The aim of this search is to find which of 12 crystals that contain barium has an effective hole mass of 1.140 mₑ, within 0.050 mₑ. The effective hole mass is calculated with PBE in Quantum ESPRESSO 7.5 for one candidate at a time. Earlier calculations give the minimum direct gap for each candidate, as shown in the following table.

| candidate | structure | minimum direct gap (eV) |
|---|---|---|
| Ba2SnS4 | Ama2 | 2.43 |
| Ba2YCu5S6 | C2/m | 1.11 |
| BaPbO2 | P4/mmm | 0.75 |
| Ba3ZnP2S | P4/mmm | 0.86 |
| BaMgC2O6 | R-3m | 4.19 |
| Cs2BaPbCl6 | P4/mmm | 2.85 |
| BaCaTi2O6 | Amm2 | 2.66 |
| KBaI3 | Pnma | 3.89 |
| BaSrCl2F2 | Imma | 5.68 |
| Ba2NbBiO6 | Fm-3m | 2.27 |
| BaCaYPO6 | F-43m | 4.35 |
| Ba2NbAlO6 | Fm-3m | 3.02 |

For crystals that contain barium, it is known from earlier results that the minimum direct gap and the effective hole mass mostly rise together: those with a larger minimum direct gap tend to have a larger effective hole mass. This served as a guide in choosing.

The first candidate is Ba2YCu5S6, and its effective hole mass comes out as 0.746 mₑ. With the result too low, Ba2NbBiO6 is chosen next for its larger minimum direct gap of 2.27 eV. It gives 0.359 mₑ. The result for Ba2NbBiO6 moved away from the target, contrary to the rule of thumb, which shows that the minimum direct gap is not the only factor. The search nevertheless continues. Since the result lies below the target, the next candidate should have a larger minimum direct gap. This is BaCaYPO6, with 4.35 eV, and its calculation gives 1.432 mₑ. The last two results define a straight line that reaches the target at a minimum direct gap of about 3.78 eV. Of the candidates not yet calculated, KBaI3 (3.89 eV) is closest, and its result is 1.122 mₑ. With this result the search is complete: this crystal is the one that was looked for, and it took four runs to find it.